Looking through crystals of space group I-4m2 for the target maximum zone-centre phonon frequency without LO shift

This search covers 10 crystals of space group I-4m2. The aim is a maximum zone-centre phonon frequency without LO shift of 201.19 cm⁻¹, within 20.00 cm⁻¹, calculated with PBEsol in VASP 6.6.1, one crystal after another. The table lists the volume per atom of every candidate, taken from earlier calculations.

```
candidate   volume per atom (Å³)
Si3Ge5Sn2                   23.9
AlSnBrN2                    15.5
Al5SbAs2P2                  23.0
Cu2AgRu                     13.3
In5SbAs4                    29.5
GaIn2P3                     23.5
Mg5TeSe4                    27.5
ZrHf2TiN4                   11.0
SiGeO4                       9.6
Ga3In2Sb5                   30.9
```

Within crystals of space group I-4m2, earlier results show that a larger volume per atom mostly means a lower maximum zone-centre phonon frequency without LO shift. The search relies on this rule for these crystals only. First candidate: GaIn2P3. Its maximum zone-centre phonon frequency without LO shift comes out at 341.39 cm⁻¹. Since the value is too high, we try In5SbAs4, which has a larger volume per atom (29.5 Å³). Result: 217.26 cm⁻¹. The calculation for In5SbAs4 returns 217.26 cm⁻¹, which meets the target after two runs.